Search across 11 crystals of space group C2. Target minimum direct gap: 3.05 eV ± 0.20 eV. Each candidate is run with HSE06@PBE in GPAW. The crystal structures used here had been relaxed with PBE.

Candidates with their known mean atomic mass:

```
candidate	mean atomic mass (u)
Li2TaNbO6	38.37
Na2TaNbO6	41.58
SrAg4PbO4	79.03
ZnAl2P2I2	62.16
SrZrAl6O12	26.64
SiGe2PbO8	42.38
Si2SnCO8	26.24
Y2TaNbO8	48.30
Si9Ge5	43.99
CdHg5S6	108.98
Mg3Zn5O8	32.99
```

Earlier results for crystals of space group C2 show that a higher mean atomic mass mostly comes with a smaller minimum direct gap. This guides the choice of candidate.

Starting point Y2TaNbO8, result 5.90 eV. This is too high, so a crystal with a higher mean atomic mass comes next: SrAg4PbO4, whose mean atomic mass is 79.03 u. It gives 3.06 eV. Match found after two runs: this is the crystal that was sought.